At which strain along [001] under uniaxial stress does the band gap of SrSnO3 (cubic perovskite) reach 0.837 eV, within 0.010 eV? This is answered with rev-vdW-DF2 calculations in CP2K. The available settings are limited to -2, -1, 0, +1 and +2 %.

First run, at +1 %: 0.623 eV. Below target, direction not yet known. A second run at 0 % yields 0.701 eV. A straight line through the last two runs reaches the target at about -1.7 %. The nearest available setting, -2 %, gives 0.839 eV. The result lies within tolerance. Total: three runs.

The table gives every run in chronological order.

\begin{tabular}{lr}
\hline
strain (\%) & band gap (eV) \\
\hline
1 & 0.623 \\
0 & 0.701 \\
-2 & 0.839 \\
\hline
\end{tabular}